The density of states near the Fermi level across crystals that contain rhodium and the search for a match

We searched 8 crystals that contain rhodium for a density of states near the Fermi level of 0.63 states/eV per atom (within 0.02 states/eV per atom). The density of states near the Fermi level of each candidate was computed in turn with PBE in GPAW. We used structures that had previously been relaxed with r2SCAN. The mean atomic mass is already known for every candidate and is listed below.

```
candidate  structure  mean atomic mass (u)
Ta6PtRh       P4/mmm                 173.0
Li2AlRh        F-43m                  35.9
Al3Cu2Rh        Fmm2                  51.8
PtRhW6        P4/mmm                 175.1
TiCuRhW         P4mm                  99.5
HfRhGe         P-62m                 118.0
AlRhRuMo        P4mm                  81.7
TaAlRhRu        P4mm                 103.0
```

Earlier work on crystals that contain rhodium shows that their mean atomic mass and density of states near the Fermi level mostly rise together: a higher mean atomic mass tends to mean a higher density of states near the Fermi level. This informs our choice.

First in line is Li2AlRh. Its density of states near the Fermi level is 0.33 states/eV per atom. The result falls short of the target, which points to a higher mean atomic mass. We therefore take TaAlRhRu (103.0 u) and obtain 0.60 states/eV per atom. Drawing a straight line through the last two points, we expect the target at a mean atomic mass of roughly 110.5 u. HfRhGe, at 118.0 u, is the nearest of those remaining and gives 0.64 states/eV per atom. This is close enough to 0.63 states/eV per atom to satisfy the tolerance, and we take this crystal as the result.